The goal is to find the biaxial strain in the (0001) plane at which the volume per atom for PtRh (R-3m) comes to 14.032 Å³, within 0.030 Å³. I ran PBEsol calculations in the unnamed code at several settings. Only -1.6, -0.8, 0, +0.8 and +1.6 % are available as settings for the runs, so intermediate values can't be checked directly.

The first setting tried is −0.8 %, which gives 14.144 Å³. The current value is too high, and stretching a crystal usually gives it more volume. That makes −1.6 % the sensible next step. It gave 14.019 Å³. That sits within the tolerance of the target, so no further runs are needed. Total: two runs.